Finding the biaxial strain in the (001) plane that gives VMoSn2Se8 (Pm) the wanted density

Calculations with VASP at the rev-vdW-DF2 level are employed to determine the biaxial strain in the (001) plane at which the density of VMoSn2Se8 (Pm) equals 6.01 g/cm³ within 0.01 g/cm³. In practice this question can only be addressed at -0.8, 0, +0.8 and +1.6 %, since these are the only settings at which runs are possible.

The search begins at 0 %, where the result is 6.04 g/cm³. The result so far was too high, and since stretching a crystal usually lowers its density, the next run used +0.8 %, which gave 6.00 g/cm³. The result is therefore close enough to the target, and the search concluded after two runs.